# Search among point defects in crystals that contain gallium for a target maximum gap near the Fermi level

Sought is a crystal among 12 point defects in crystals that contain gallium whose maximum gap near the Fermi level is 0.82 eV (within 0.07 eV). Candidates are calculated one after the other with r2SCAN, using VASP.

Values of change in volume per atom, known for each candidate from previous calculations, are summarised in the following table.

```
candidate   crystal structure                      defect  change in volume (%)
Ga2InP3                  P3m1  Zn-doped, cell of 24 atoms                  -0.4
ZnGaPS                    R3m   N-doped, cell of 28 atoms                  -3.5
GaPbBO4                  Pnma  Si-doped, cell of 28 atoms                  -5.4
GaN               zinc blende  Mn-doped, cell of 32 atoms                   0.4
GaAs              zinc blende                     3.7% Ge                   0.8
Ga4SnSb2Te              I-42m  Cl-doped, cell of 32 atoms                   0.5
Al2Ga2As3P              P-4m2   C-doped, cell of 32 atoms                  -3.4
GaAlSb2                    Cm                    12.5% Si                  -3.2
Ga2AsP                   P3m1  Se-doped, cell of 32 atoms                   1.5
ScGaN2                   P3m1  Sn-doped, cell of 36 atoms                   2.2
GaTlTe2                I4/mcm  Cd-doped, cell of 32 atoms                  -0.8
GaB2As3                  P3m1  Si-doped, cell of 24 atoms                   4.1
```

Previous calculations on point defects in crystals that contain gallium mostly show a smaller maximum gap near the Fermi level for those with a larger change in volume per atom. The search was guided accordingly.

Si-doped GaB2As3 is calculated first, and its maximum gap near the Fermi level comes out as 0.26 eV.

The result is below the target. Se-doped Ga2AsP, whose change in volume per atom is smaller (1.5 %), is calculated next, and 0.82 eV is obtained.

With this, the sought crystal is found, and no further candidates were calculated.